On the choice of biaxial strain in the (0001) plane that gives Si5Ge9 (R3m) a desired mean nearest-neighbour distance

Calculations with PBE in CP2K are used to determine the biaxial strain in the (0001) plane at which Si5Ge9 (R3m) attains a mean nearest-neighbour distance of 2.425 Å, to within 0.002 Å. Runs are possible at no settings other than -1.6, -0.8, 0, +0.8 and +1.6 %, so the question can be answered only to within the spacing of this set.

Starting at +1.6 %, one obtains 2.444 Å. It is known that stretching a crystal usually moves its atoms apart. With the current value too high, this fixes the side on which the search must continue, and the run with 0 % returned 2.431 Å. Taking the last two results as lying on a straight line gives an estimate of about −0.74 % for the target. The closest setting available is −0.8 %, where the calculation gives 2.424 Å. That meets the target. The setting sought is −0.8 %, with a result of 2.424 Å, found in three runs.